For Ti2CO2 (I-4m2), the question is what strain along [100] under uniaxial stress gives a maximum zone-centre phonon frequency without LO shift of 749.31 cm⁻¹, within 0.90 cm⁻¹. Runs at different settings were calculated in UPET with PET-MAD-S 1.6. No settings other than 0, +1, +2 and +3 % can be used in the calculations.

The search starts at 0 %, where the result is 756.61 cm⁻¹.
Since the first result was too high and it came from the setting at the very end of the range, the search had to move in the only direction left. This led to +2 %, which gave 743.54 cm⁻¹.
A straight line through the last two runs reaches the target at about +1.1 %. The nearest setting available is +1 %, which gives 749.46 cm⁻¹.
Since this lies within the tolerance, no further runs are needed.